A minimum direct gap of 2.6 eV, within 0.1 eV, is looked for among 9 crystals that contain phosphorus. Candidates are calculated singly with RPBE in SIESTA. All structures had been relaxed beforehand, with PBEsol.

Already available for all candidates is the mean atomic mass, as listed below.

```
candidate,structure,mean atomic mass (u)
AlIn3P4,P3m1,61.9
AlGa2P3,I-4m2,43.2
Al2AsP,R3m,40.0
In5SbP4,I-4,82.0
Li4PC2N3,Amm2,12.5
Al4Ga4As5P3,Pm,53.4
Ga5SbP4,I-4,59.4
AlGa6As4P3,R3m,59.9
AlIn2AsP2,P3m1,65.6
```

Among crystals that contain phosphorus, a higher mean atomic mass has mostly been found together with a smaller minimum direct gap in earlier results. The choice of the next candidate was guided by this.

The first candidate is Ga5SbP4, for which 1.7 eV is obtained.

Since the value is too low, a lower mean atomic mass is looked for. Al2AsP (40.0 u) is chosen and gives 2.4 eV.

Too low a value is found, so the search moves to a lower mean atomic mass. For Li4PC2N3, with 12.5 u, 2.5 eV is obtained.

This crystal is therefore the one that was sought, and the search ends after three runs.